Here we look for the strain along [001] under uniaxial stress at which the uniaxial stress of SrTe (rock salt) equals −0.913 GPa, within 0.200 GPa, based on PBE calculations in Quantum ESPRESSO. Runs are available only at the following settings: -2.4, -1.2, +1.2 and +2.4 %.

The first calculation is done at −2.4 % and comes out at −2.030 GPa.
At this point the value is too low. We know that more stretching needs more tensile stress. Following that, the next choice is +1.2 %, and the result is 0.804 GPa.
A straight line through the last two runs reaches the target at about −1.0 %. The nearest available setting is −1.2 %, which gives −0.938 GPa.
The result lies within the tolerance, and the search is finished.